This section follows a search through 13 crystals of space group P4/mmm that contain oxygen for a minimum direct gap of 2.37 eV, with a tolerance of 0.08 eV, where each candidate was calculated in turn with HSE03 in VASP. The geometries were taken from an earlier relaxation with PBEsol.

Known values of the mean atomic mass for all candidates are collected in the following table.

| candidate | mean atomic mass (u) |
|---|---|
| KSn2BiO6 | 58 |
| La2ScAlO6 | 45 |
| ZrPbSeO2 | 82 |
| HfTiPb2O6 | 74 |
| ScTaSn2O6 | 56 |
| ScTaPb2O6 | 74 |
| TiSnPb2O6 | 68 |
| MgZnO2 | 30 |
| KLaTi2O6 | 37 |
| Ba2ScTaO6 | 60 |
| KHf2BiO6 | 70 |
| SrTi2PbO6 | 49 |
| Ca2ScTaO6 | 40 |

The choice of candidates was guided by a trend seen earlier for crystals of space group P4/mmm that contain oxygen: where the mean atomic mass is higher, the minimum direct gap is mostly smaller.

Starting with SrTi2PbO6, the calculation yields 2.54 eV. Being too high, the result leads to ScTaSn2O6, a candidate with a higher mean atomic mass of 56 u. Its calculation gives 2.31 eV. This is the crystal that was sought, and the search ends here.